For ZnTe (zinc blende), we search for the strain along [110] under uniaxial stress that yields a volume per atom of 28.00 Å³ within 0.03 Å³, running SG4 calculations in VASP 6.6.1. Runs are available at -2.4, -1.2, 0, +1.2 and +2.4 % and at no other settings.

We begin at 0 % and obtain 27.86 Å³.

The current result is too low, and stretching a crystal usually gives it more volume. The next run therefore uses +2.4 % and yields 28.13 Å³.

The linear estimate from the last two runs points to about +1.2 %. We run the nearest available setting, +1.2 %, and obtain 28.00 Å³.

This is within the tolerance of the target value, so the search ends.